We look for the share of Sb replaced by As at which the volume per atom of BSb (zinc blende) reaches 16.827 Å³ within 0.200 Å³, and answer this with LDA calculations in CP2K. The available settings are 0, 25, 50, 75 and 100 %, and no others.

At 0 %, the first run yields 17.451 Å³. A first result above the target at the outermost setting leaves only one direction open. The search therefore turns to 25 % and finds 16.357 Å³. Neither 0 % nor 25 % gives a result within the tolerance, although the target of 16.827 Å³ lies between them and no setting exists in between. The nearest result belongs to 25 %, with 16.357 Å³, and a straight line through both results meets the target at approximately 14 %.